### Finding the pressure that gives LiF (rock salt) a target band gap

We look for the pressure that brings the band gap of LiF (rock salt) to 10.443 eV, allowing a deviation of 0.090 eV. Each run uses LDA in FLEUR. The crystal structures were relaxed beforehand with PBEsol. Keep in mind that the crystal can be computed at 0, 5, 10, 15 and 20 GPa only.

Starting at 0 GPa, we obtain 8.979 eV. Next comes 10 GPa, which gives 10.028 eV. It is chosen because the first run, made at the extreme setting, gave a value that was too low, so only settings on the opposite side are left to try. From a straight line through the two latest points, the target should be near 14.0 GPa. At 15 GPa, the nearest possible setting, we get 10.464 eV. That result is close enough to 10.443 eV, and the search stops after three runs.